Runs with HSE06+D3 in VASP 6.6.1 are used to find the share of In replaced by Al that brings the volume per atom of InSe (P6_3/mmc) to 28.57 Å³, within 0.60 Å³. Calculations are available only at 0, 62.5, 75 and 100 %.

The first run, at 75 %, gives 26.48 Å³. Too low, but a single run gives no direction. A second run at 100 % gives 25.41 Å³. By a straight line through the last two points the target lies at about 26 %. The run at 0 %, nearest to it, gives 30.29 Å³. The last two runs, joined by a straight line, point to about 35 %. At 62.5 %, the nearest available setting, the value is 27.05 Å³. The neighbouring settings 0 % and 62.5 % bracket the target of 28.57 Å³, but neither result lies within the tolerance. The closest is 62.5 %, with 27.05 Å³. A straight line between the two results reaches the target at about 33 %.